**Finding a crystal with the required density among crystals of space group Ima2**

Find which of 10 crystals of space group Ima2 has a density within 0.400 g/cm³ of 5.816 g/cm³. Each candidate is calculated in turn, using PBE in Quantum ESPRESSO. The table gives the known mean atomic mass of each candidate.

| candidate | mean atomic mass (u) |
|---|---|
| SiGeO4 | 27.5 |
| K2Zn3P2Br2 | 55.1 |
| FeCoB | 41.9 |
| K2Zn3P2Cl2 | 45.2 |
| HfTaSi | 129.2 |
| GaInSb2 | 107.0 |
| TaWSi | 131.0 |
| ZnCuO2 | 40.2 |
| Ba2ZnBiAs | 124.8 |
| K2Zn3P2I2 | 65.6 |

In earlier results for crystals of space group Ima2, the mean atomic mass and density mostly rise together, a higher mean atomic mass going with a higher density. This shapes the choice.

The calculation for K2Zn3P2Cl2, taken first, gives 2.679 g/cm³.

The result is too low, so a crystal with a higher mean atomic mass comes next: K2Zn3P2I2, with a mean atomic mass of 65.6 u. It gives 3.594 g/cm³.

The linear estimate for the mean atomic mass is about 115.1 u. The nearest candidate left is GaInSb2 (107.0 u), giving 5.340 g/cm³.

A straight line through the last two results puts the target at a mean atomic mass of about 118.3 u. Of those left, Ba2ZnBiAs is nearest (124.8 u) and gives 5.946 g/cm³.

Result: Ba2ZnBiAs gives 5.946 g/cm³, which meets the target. Four runs were needed in all.